Finding the pressure that gives ZnTe (zinc blende) a target longitudinal speed of sound

The aim of this search is to find the pressure at which the longitudinal speed of sound of ZnTe (zinc blende) reaches 3.95 km/s, within 0.01 km/s. The question is answered with PBEsol calculations in VASP. It should be kept in mind that the runs are restricted to the settings 0, 0.5, 1, 1.5 and 2 GPa.

The first calculation, at 0 GPa, gives 3.80 km/s.

The search began at one of the two extreme settings, and the value obtained there was too low. This leaves only the settings on a single side as options, and 1 GPa was run next. It gave 3.88 km/s.

A linear estimate from the last two points puts the target at roughly 1.88 GPa. The next run is therefore made at 2 GPa, the nearest available setting, and gives 3.95 km/s.

This is within the tolerance, and the search ends here after three runs.